The question to be answered is which of 14 crystals that contain indium has a minimum direct gap of 1.7 eV, within 0.1 eV. The minimum direct gap is calculated for one candidate at a time with rSCAN in VASP. The calculations were performed on structures previously relaxed with r2SCAN. For all candidates, the mean atomic mass is known in advance. The values are as follows.

```
candidate           mean atomic mass (u)
Ga2In2AsP3 (R3m)                   67.12
In3AsP2 (I-4m2)                    80.22
InCd2AgSe4 (I-42m)                 95.42
AlGaIn6Te8 (Amm2)                 112.90
Y2ScInO6 (R3)                      43.36
InGe2SbTe5 (Cm)                   113.32
Al3In2N5 (Immm)                    38.06
KInBr2 (P-3m1)                     78.43
Sc5InN6 (Cm)                       35.30
GaIn3Te2S2 (F222)                  91.69
AlIn2P3 (P3m1)                     58.26
YSc4InN6 (Cm)                      38.97
Al2Ga2InN5 (R3m)                   37.83
YScAlInN4 (Cm)                     41.46
```

Earlier results for crystals that contain indium show that those with a higher mean atomic mass mostly have a smaller minimum direct gap. This is used to guide the choice of the next candidate.

The first candidate is AlGaIn6Te8, and its minimum direct gap is found to be 0.4 eV. A value below the target calls for a crystal with a lower mean atomic mass. The choice falls on In3AsP2 (80.22 u), which yields 0.7 eV. Since the result falls short of the target, the next candidate should have a lower mean atomic mass. AlIn2P3 is chosen (58.26 u), and 1.7 eV is obtained. The search is concluded here, as this crystal gives the required value.